The question is at which strain along [100] under uniaxial stress the mean nearest-neighbour distance of HfGeSe4 (I4_1/a) reaches 2.4850 Å, within 0.0010 Å. I answered it with r2SCAN calculations in the unnamed code. The available settings for runs are -1.2, 0, +1.2 and +2.4 %, and no others.

The first run, at 0 %, gives 2.4790 Å. The value so far is too low. Since stretching a crystal usually moves its atoms apart, the next run was +2.4 %, which gave 2.4915 Å.

Drawing a straight line through the last two results puts the target near +1.2 %. I ran the nearest setting, +1.2 %, and got 2.4849 Å. That is within the tolerance of the target, so the search ends here.